# Screening crystals of three elements by formation energy

The task is to find which of 16 crystals of three elements has a formation energy of -1.58 eV/atom, to within 0.10 eV/atom. Calculations with PBEsol in VASP give the formation energy of one candidate at a time. We already know the mean atomic mass of every candidate and list it below.

```
candidate           mean atomic mass (u)
TaAlO4 (Pnc2)                      45.32
TiNbAl2 (Cmmm)                     48.68
TiTaW2 (Pmmm)                     149.12
NaGaS2 (I-42d)                     39.21
MgAu2P (Cmcm)                     112.30
Hf5SnN6 (C2/m)                     91.27
Zr2N2O (Pnma)                      45.29
AlAgS2 (P6_3/mmc)                  49.74
NbP2O6 (Pbca)                      27.87
CuAgPt2 (P4/mmm)                  140.39
Zr3Hf2O10 (I4/mmm)                 52.71
CrHSe2 (Cmcm)                      52.74
Rb3TiF6 (I4/mmm)                   41.83
Sc4InN5 (I4/mmm)                   36.47
MnRh2Si (Heusler)                  72.21
MnGeO3 (R-3)                       35.11
```

Earlier results for crystals of three elements show that those with a higher mean atomic mass mostly have a higher formation energy, and this guides the choice of the next candidate.

The search starts with MgAu2P, whose formation energy comes out at -0.23 eV/atom.

Too high, so we pick a crystal with a lower mean atomic mass. The choice is MnRh2Si, at 72.21 u, which gives -0.58 eV/atom.

That is too high, so the next candidate has a lower mean atomic mass: NaGaS2, at 39.21 u. It gives -0.96 eV/atom.

Since the value is too high, the search moves to MnGeO3, whose mean atomic mass is lower at 35.11 u. Its result is -1.63 eV/atom.

This crystal fits the target of -1.58 eV/atom, and the search concludes after four runs in total.